The question here is at which biaxial strain in the (001) plane the band gap of HfO2 (P4_2/nmc) reaches 4.96 eV, within 0.04 eV. We answer it with SCAN calculations in GPAW 26.7.0. Structure relaxation was done in an earlier step, using LDA. The settings available for a run are 0, +0.75, +1.5 and +2.25 %, and nothing in between.

Running at +1.5 % first, we obtain 4.88 eV.

Too low so far. A second run at 0 % will show which direction to take, and it gives 5.13 eV.

A straight line through the last two runs reaches the target at about +1.02 %. The nearest available setting is +0.75 %, which gives 5.06 eV.

Neither +0.75 % nor +1.5 % gives a result within the tolerance, although the target 4.96 eV lies between them and no setting sits in between. We report +1.5 % as the closest, with 4.88 eV. Drawing a straight line between the two results suggests the target would be reached near +1.17 %.